Volume per atom of CoNi2Cu2 (R-3m) as a function of biaxial strain in the (0001) plane

We want the biaxial strain in the (0001) plane at which CoNi2Cu2 (R-3m) has a volume per atom of 10.51 Å³, to within 0.01 Å³. The runs below use PBEsol in VASP 6.6.1. Keep in mind that the calculations are available at -1.5, -1, -0.5 and 0 % and at no other settings.

We start at 0 %. This gives 10.73 Å³. The current value is too high, and stretching a crystal usually gives it more volume. This points to -1 % as the next setting. The run gives 10.58 Å³. A straight line through the last two runs reaches the target at about -1.47 %. The nearest available setting is -1.5 %, which gives 10.51 Å³. This run, at -1.5 %, gives 10.51 Å³ and meets the target. We stop here after three runs.